The density of Ge7Te6Se (R3) is to be brought to 6.15 g/cm³, within 0.01 g/cm³, by choosing the biaxial strain in the (0001) plane. Calculations use PBEsol in CP2K 2026.2. Only the settings -3.6, -2.4, -1.2 and 0 % are available for calculation.

Run 1 is at -1.2 % and gives 6.08 g/cm³. The search has so far given a value that is too low. We used the fact that stretching a crystal usually lowers its density to choose the next setting. That setting is -3.6 %. The result is 6.19 g/cm³. A straight line through the last two runs reaches the target at about -2.7 %. The nearest available setting is -2.4 %, which gives 6.15 g/cm³. This is within the tolerance. The search is complete.